Our goal is a crystal with a band gap of 7.475 eV, allowing 0.200 eV either way. There are 16 crystals of three elements to choose from, and each calculation, done with G0W0@PBE in ABINIT 10.8.3, covers one of them. A relaxation with r2SCAN+D3(BJ) provided the crystal structures for these calculations.

Each candidate's mean atomic mass is known in advance and listed here.

\begin{tabular}{lrr}
\hline
candidate & structure & mean atomic mass (u) \\
\hline
HfPtS4 & P2/m & 84 \\
ZrPtS4 & P2/m & 69 \\
HfSnS4 & P3m1 & 71 \\
BiTeCl & P6\_3mc & 124 \\
HfPtS4 & P3m1 & 84 \\
HfTiS4 & P3m1 & 59 \\
ZnH2O2 & P-3m1 & 20 \\
CdH2O2 & P-3m1 & 29 \\
ZrSnSe4 & P-3m1 & 88 \\
HfSnSe4 & P-3m1 & 102 \\
ZrSnS4 & P-3m1 & 56 \\
ZrHfS4 & P3m1 & 66 \\
WTeS & P6\_3mc & 114 \\
MgH2O2 & P-3m1 & 12 \\
MoTeS & P6\_3mc & 85 \\
AlPS4 & I222 & 31 \\
\hline
\end{tabular}

Among crystals of three elements, a higher mean atomic mass has mostly gone with a smaller band gap in earlier results, which tells us where to look.

We start with HfSnS4, which gives 2.212 eV.

Since the result is too low, MgH2O2 comes next. Its mean atomic mass of 12 u is lower. The calculation gives 7.600 eV.

This crystal meets the target, and we have found it after two runs.